## BN (P6_3/mmc): minimum direct gap against biaxial strain in the (0001) plane

We look for the biaxial strain in the (0001) plane at which BN (P6_3/mmc) has a minimum direct gap of 6.47 eV. A deviation of up to 0.01 eV is accepted. Each run is a GLLB-SC calculation with GPAW. Before these calculations, all structures had been relaxed with rVV10. Runs can be done at -1, -0.5, 0, +0.5 and +1 % and nowhere else. Any answer has to come from one of these settings.

At 0 %, the first calculation gives 6.51 eV. The value is above the target. To find the direction, a second run is made at -0.5 %. The result is 6.55 eV.

A linear estimate from the last two points puts the target near +0.50 %. We run +0.5 %, the closest setting. It gives 6.46 eV. That is close enough to 6.47 eV. We stop after three runs.